### Tuning the band gap of Sc2ZnO4 (spinel) by biaxial strain in the (001) plane

At which biaxial strain in the (001) plane does the band gap of Sc2ZnO4 (spinel) reach 3.062 eV, within 0.002 eV? This is determined by calculations with rev-vdW-DF2 in CP2K 2026.2. The crystal structures had been relaxed beforehand with PBEsol. No settings other than -2, -1, 0, +1 and +2 % can be run.

At 0 %, 3.057 eV is obtained.

Too low, but one run does not show which way to go. At +2 %, 2.980 eV is obtained.

Wrong direction. A run on the other side, at -1 %, gives 3.063 eV.

This falls within the tolerance, so no further settings were tried.